### Setting the mean nearest-neighbour distance of SiSn (P3m1) by means of biaxial strain in the (0001) plane

This section looks for the biaxial strain in the (0001) plane that gives SiSn (P3m1) a mean nearest-neighbour distance of 2.5697 Å, within 0.0020 Å. All runs use GFN1-xTB in tblite. Calculations are available only at -1.5, 0, +1.5 and +3 %.

The first run is at 0 %. It gives 2.5534 Å.

A result that is too low calls for a change of setting. The change is chosen because stretching a crystal usually moves its atoms apart. +1.5 % is taken next. It yields 2.5693 Å. This value is close enough to the target. The search is complete.